Matching a wanted band gap across crystals of space group P2_1/c

The task: find one of 10 crystals of space group P2_1/c whose band gap is 3.058 eV, within 0.100 eV. We calculate candidates one by one with PBE in the unnamed code.

Here is the mean nearest-neighbour distance of each candidate, as known from earlier calculations.

\begin{tabular}{lr}
\hline
candidate & mean nearest-neighbour distance (Å) \\
\hline
SrLiSbS3 & 2.583 \\
TiO2 & 1.907 \\
Gd2LuScO6 & 2.160 \\
GeSe2O6 & 1.751 \\
TiGeO4 & 1.920 \\
HfO2 & 2.087 \\
Al9Ir2 & 2.539 \\
HfSe2 & 2.669 \\
LaScAl2O6 & 1.876 \\
HfS2 & 2.540 \\
\hline
\end{tabular}

Among crystals of space group P2_1/c, a larger mean nearest-neighbour distance mostly goes with a smaller band gap, as earlier results show. This guides our next pick.

1. The first candidate is SrLiSbS3. Its band gap comes out as 1.625 eV.
2. The value falls short. We choose Gd2LuScO6, whose mean nearest-neighbour distance of 2.160 Å is smaller. The calculation yields 3.059 eV.

This crystal meets the target. No further calculation is needed.